Search over biaxial strain in the (001) plane for a chosen volume per atom of W2MoO9 (Cmmm)

The question was at which biaxial strain in the (001) plane the volume per atom of W2MoO9 (Cmmm) would be 14.621 Å³, with a tolerance of 0.030 Å³. It was answered by runs with r2SCAN in VASP 6.6.1. The available settings were limited to -2.25, -1.5, -0.75 and 0 %, and no runs were made at other values.

A first calculation at 0 % yielded 15.021 Å³.
The value so far was too high. Since stretching a crystal usually gives it more volume, the next run used -0.75 %, which gave 14.810 Å³.
The straight line through the two most recent results crossed the target near -1.42 %. At -1.5 %, the nearest available setting, the result was 14.601 Å³.
The target was reached at -1.5 %, where the result was 14.601 Å³. In total, three runs were made.